Which of 11 crystals that contain indium had a formation energy of -0.386 eV/atom, within 0.040 eV/atom? The formation energy was calculated for one candidate at a time with LDA in CP2K.

Previous calculations supplied the starting point, namely the mean nearest-neighbour distance of each candidate, listed here.

```
candidate     structure  mean nearest-neighbour distance (Å)
AlGa4InAs6           Cm                                2.444
YScIn2N4           R-3m                                2.301
In2PN               R3m                                2.255
In2Ni3Bi2          C2/m                                2.633
GaIn2N3          Cmc2_1                                2.010
GaIn4Sb2As3          Cm                                2.587
Al3Ga2In3As8         Pm                                2.470
CuInS2            P-4m2                                2.316
ScAl2InN4            Pm                                1.928
Al6InSb5P2          R3m                                2.535
AlInSbP              Pm                                2.498
```

Earlier results for crystals that contain indium showed that those with a larger mean nearest-neighbour distance mostly had a higher formation energy, and this guided the choice.

The first candidate was In2PN, with a formation energy of -0.030 eV/atom. That was too high, so the next candidate had a smaller mean nearest-neighbour distance: GaIn2N3, with 2.010 Å. It gave -0.394 eV/atom. This crystal met the target, and the search ended there.